Finding the biaxial strain in the (11-20) plane that gave S (P3_121) a set mean nearest-neighbour distance

Aim of this series: the biaxial strain in the (11-20) plane giving S (P3_121) a mean nearest-neighbour distance of 2.0783 Å within 0.0008 Å, found from runs with r2SCAN+D4 in the unnamed plane-wave code. Runs were possible only at 0, +0.8, +1.6 and +2.4 %.

First run at 0 %: 2.0690 Å. The value so far was too low. Since stretching a crystal usually moves its atoms apart, the next run used +0.8 %, on the side this pointed to, and gave 2.0724 Å. From a straight line through the last two points, the target lay at about +2.19 %. At +2.4 %, the nearest available setting, the result was 2.0800 Å. The target lay between the results at +0.8 % and +2.4 %, so the next run was at +1.6 %, between them. It gave 2.0761 Å. The search ended without a match. The target, 2.0783 Å, lay between the results for +1.6 % and +2.4 %, two neighbouring settings, yet both missed it by more than the tolerance. +2.4 % came closest at 2.0800 Å. Linear interpolation put the target at roughly +2.05 %.

Each run described above is listed here in the order it was done.

```
strain (%)  mean nearest-neighbour distance (Å)
0                                        2.0690
0.8                                      2.0724
2.4                                      2.0800
1.6                                      2.0761
```